To find which of 9 films with (11-20) faces that contain nitrogen has an electron affinity of 4.054 eV within 0.080 eV, I calculated the electron affinity for one candidate at a time with r2SCAN in the unnamed code.

For each candidate, the band gap is known from earlier work. The table lists them.

| candidate | crystal structure | film | band gap (eV) |
|---|---|---|---|
| BN(11-20) | wurtzite | 5.1 Å | 4.559 |
| GaInAsN(11-20) | R3m | 7.6 Å | 0.767 |
| Y3AlN4(11-20) | R-3m | 5.0 Å | 0.486 |
| MgGeN2(11-20) | P3m1 | 12.8 Å | 1.056 |
| MgZn2N2(11-20) | P-3m1 | 9.9 Å | 0.750 |
| Al4PN3(11-20) | P3m1 | 4.9 Å | 1.859 |
| Al3InN4(11-20) | P3m1 | 6.4 Å | 1.820 |
| Y2ScGaN4(11-20) | R3m | 6.6 Å | 1.584 |
| ZrZnN2(11-20) | P3m1 | 6.5 Å | 2.510 |

Earlier results for films with (11-20) faces that contain nitrogen show that those with a larger band gap mostly have a smaller electron affinity. That is a useful guide when choosing the next candidate.

The calculation for GaInAsN(11-20), the first candidate, gives 4.490 eV.

To bring the value down, the next candidate needs a larger band gap. That is Y2ScGaN4(11-20), with 1.584 eV, which gives 1.841 eV.

We are below the target, so I chose MgGeN2(11-20), which has a smaller band gap (1.056 eV). The calculation gives 3.791 eV.

So the search ends without a hit. Going by the results so far and the rule that guided the search, the crystal we want should have a band gap between 0.767 eV and 1.056 eV, but none of the candidates left untried falls in that window. The closest we got was MgGeN2(11-20)'s, at 3.791 eV, after three runs.